Problem: which of 10 films that contain cadmium has an ionisation energy of 7.643 eV, to within 0.040 eV? We calculate the ionisation energy with HSE06 in VASP, one candidate at a time. The structures used here were not relaxed with the same method: they had been relaxed with PBEsol beforehand. Previous calculations have already given the band gap of all candidates, summarised below.

\begin{tabular}{lrrr}
\hline
candidate & crystal structure & film & band gap (eV) \\
\hline
MnCdTe2(11-20) & P3m1 & 6.8 Å & 2.08 \\
Cd2Hg3Te4Se(100) & Imm2 & 9.1 Å & 1.56 \\
MgCdSnO4(010) & – & 10 Å, Mg at the surface & 2.83 \\
ZnCdTe2(11-20) & P3m1 & 6.6 Å & 2.73 \\
CaCd2As2(11-20) & P-3m1 & 4.4 Å & 1.70 \\
CdS(001) & rock salt & 5.4 Å & 1.90 \\
HgCdSe2(11-20) & P3m1 & 8.7 Å & 1.93 \\
CdHgTeS(11-20) & – & 8 Å, Te at the surface & 2.25 \\
CdHgSeS(11-20) & R3m & 6.4 Å & 2.06 \\
Cd2Si2SbP3(11-20) & – & 8 Å, Sb at the surface & 0.96 \\
\hline
\end{tabular}

For films that contain cadmium, earlier results suggest a simple rule: a larger band gap usually means a higher ionisation energy. We let this rule steer the search.

The first calculation, for Cd2Hg3Te4Se(100), gives 5.576 eV. The result is below target, so MgCdSnO4(010), with a larger band gap of 2.83 eV, is next. It gives 7.641 eV. We have found the crystal we were looking for, after two runs.